Selecting one of the single layers by its ionisation energy

The aim is to find, among 16 single layers, one with an ionisation energy of 4.97 eV ± 0.06 eV. Candidates are calculated one by one with PBE+D3 in SIESTA 5.4.2. All structures had first been relaxed using PBE+D3(BJ).

The band gap of each candidate is known from earlier calculations:

```
candidate    band gap (eV)
Ga3In3Se4S2           1.86
Bi4AsTe4Cl            0.33
AlAgCl4               3.48
CaCdI4                2.54
MgSbSe3               1.08
MgSn2O3               2.50
Bi2Se3                1.02
Bi4Sb2Te9             0.92
Bi2Te3                1.12
GaSe                  2.19
InTe                  1.70
Ga5In3Se8             1.87
Bi5SbTe8Se            0.90
InSe                  1.77
BiSb3Te6              0.88
GeSnSe4               0.33
```

Earlier data on single layers show a trend. A larger band gap mostly comes with a higher ionisation energy.

1. We start with Bi2Se3, which gives 6.01 eV.
2. The result exceeds the target. We move to Bi4AsTe4Cl, with a smaller band gap of 0.33 eV, and get 4.85 eV.
3. The value is below the target, so we pick a larger band gap. Bi5SbTe8Se has 0.90 eV and gives 5.20 eV.
4. The value is above the target, so we pick a smaller band gap. BiSb3Te6 has 0.88 eV and gives 4.96 eV.

This crystal matches the target. No further candidates are needed.